We want to find the biaxial strain in the (11-20) plane that brings the volume per atom of MnSe (NiAs type) to 17.4 Å³, within 0.1 Å³. The volume per atom is calculated with PBEsol, using VASP. The available settings are limited to 0, +1.2, +2.4 and +3.6 %, and no runs are possible between or beyond them.

Starting at +3.6 %, the calculation gives 18.2 Å³. So far the result is too high. It is known that stretching a crystal usually gives it more volume, and this points to +2.4 % as the next setting. That run gives 17.9 Å³. A linear estimate from the last two runs puts the target at about +0.4 %. We run the nearest available setting, 0 %, and get 17.4 Å³. The value falls within the tolerance of the target, which completes the search in three runs.